Finding a target density among crystals that contain sulfur

Among 14 crystals that contain sulfur, we look for one whose density equals 6.451 g/cm³, within 0.100 g/cm³, calculating one candidate after another with PBEsol in GPAW.

We already know the mean atomic mass of each candidate. The values follow.

| candidate | structure | mean atomic mass (u) |
|---|---|---|
| ZnAgPS4 | I-4 | 47.5 |
| Lu2S3 | R-3c | 89.2 |
| Ga2SiS | I-42d | 49.9 |
| NaLiS3 | Cmc2_1 | 25.2 |
| MgIn2S4 | spinel | 54.6 |
| BiS2 | C2/m | 91.0 |
| Cd3HgS4 | Cm | 83.3 |
| Cs2GeCS | P-6m2 | 76.5 |
| AlGaIn2S6 | P-6m2 | 51.9 |
| InAgS2 | Ama2 | 71.7 |
| Ge2Pb2TeSe2S | P4/mmm | 109.7 |
| Fe2GeS4 | spinel | 44.7 |
| Cd6Te3Se2S | P3m1 | 103.9 |
| CdHg3TeS3 | Pmm2 | 117.2 |

The search draws on earlier results for crystals that contain sulfur, which show that a higher mean atomic mass mostly comes with a higher density. The search begins with MgIn2S4. Its density comes out at 4.090 g/cm³. Too low, so we turn to Lu2S3, whose mean atomic mass of 89.2 u is higher. It gives 6.417 g/cm³. This meets the target of 6.451 g/cm³, and the search stops after two runs.